The goal is to find, among 8 crystals that contain lead, one with a band gap of 0.579 eV ± 0.080 eV. Each candidate is calculated with r2SCAN in VASP 6.6.1. Before these calculations, all structures had been relaxed with PBEsol. For all candidates, the mean atomic mass is known in advance:

| candidate | structure | mean atomic mass (u) |
|---|---|---|
| ZrTiSnPbO6 | Imm2 | 56 |
| Zr2ZnPbO6 | P4/mmm | 55 |
| HfTi2PbS6 | P4/mmm | 67 |
| SiPbP2 | P3m1 | 74 |
| Pb2BiAsO6 | P4/mmm | 79 |
| CdSnPbTe3 | I4mm | 137 |
| SrHfTiPbO6 | Pmm2 | 62 |
| LuPb2AsO6 | P4/mmm | 76 |

For crystals that contain lead, earlier results link a higher mean atomic mass to a smaller band gap in most cases. This trend guides which candidate is tried next.

For LuPb2AsO6, the first candidate, the calculated band gap is 0.000 eV.

Too low. The next candidate, SrHfTiPbO6, has a lower mean atomic mass of 62 u and gives 2.840 eV.

The last two results, on a straight line, reach the target at a mean atomic mass of about 73 u. We take SiPbP2 (74 u), the nearest remaining, and get 0.509 eV.

The search therefore ends here, with this crystal as the one sought.